Calculations with PBE, carried out in VASP 6.6.1, are used to find the pressure that brings the band gap of Ba2ZrTiO6 (Fm-3m) to 2.445 eV, within 0.007 eV. Runs exist for 0, 2.5, 5, 7.5 and 10 GPa only.

Starting at 0 GPa yields 2.327 eV. Too low a value at the very first setting, which lies at one end of the range, leaves settings on one side only. Of these, 5 GPa is tried next and gives 2.406 eV. A straight line through the last two runs reaches the target at about 7.5 GPa. The nearest available setting is 7.5 GPa, which gives 2.442 eV. Here the result is close enough to 2.445 eV to fall within the tolerance, which ends the search.